### Identifying a crystal with a required formation energy among crystals of space group Pmm2

Which of 13 crystals of space group Pmm2 has a formation energy of -1.243 eV/atom within 0.100 eV/atom? To answer this, candidates were calculated one after another using PBEsol as implemented in Quantum ESPRESSO.

The table below lists the candidates together with their mean atomic mass, which is known in advance.

```
candidate     mean atomic mass (u)
Ga3As2P                       65.0
ScTiCu2                       55.0
KLaHf2O6                      63.1
ZrHfGe2N4                     58.9
Ti2AlTlS6                     51.9
InCuSn2O6                     51.2
Fe2CoCu3Pt2                   93.9
KLaZr2O6                      45.6
BaSrTi2O6                     41.7
Ca2LaNbO6                     40.8
Al2In2SbAsP2                  67.8
Ni2AgAu                      105.6
KLaTi2O6                      37.0
```

The choice of the next candidate draws on earlier results for crystals of space group Pmm2, in which a higher mean atomic mass was mostly accompanied by a higher formation energy. We began with Al2In2SbAsP2, obtaining a formation energy of -0.256 eV/atom. This is too high, so a crystal with a lower mean atomic mass was chosen next: ScTiCu2, with a mean atomic mass of 55.0 u. It gives -0.139 eV/atom. The result for ScTiCu2 moved away from the target, contrary to the rule of thumb, so the mean atomic mass is evidently not the only factor. Being above the target, this result points to a lower mean atomic mass. Ca2LaNbO6, with 40.8 u, was therefore calculated next and gives -2.931 eV/atom. A straight line through the last two results puts the target at a mean atomic mass of about 49.4 u. Of the remaining candidates, InCuSn2O6 comes closest (51.2 u), and it gives -1.207 eV/atom. The search thus ends with this crystal, whose value agrees with the target of -1.243 eV/atom within the tolerance.